Finding the biaxial strain in the (111) plane that gives GaIn3P4 (P-43m) a set minimum direct gap

The biaxial strain in the (111) plane is sought at which the minimum direct gap of GaIn3P4 (P-43m) comes to 0.28 eV (tolerance 0.02 eV). Method: PBE in CP2K. The search is restricted to the settings -2.4, -1.2, 0, +1.2 and +2.4 %.

At 0 %: 0.60 eV. Too high, but which way to go is not yet known. At -1.2 %: 0.66 eV. Reversing direction, the run at +1.2 % gives 0.43 eV. A straight line through the last two runs reaches the target near +2.8 %. The nearest available setting, +2.4 %, gives 0.29 eV. The result is close enough to 0.28 eV, so the search is complete after four runs.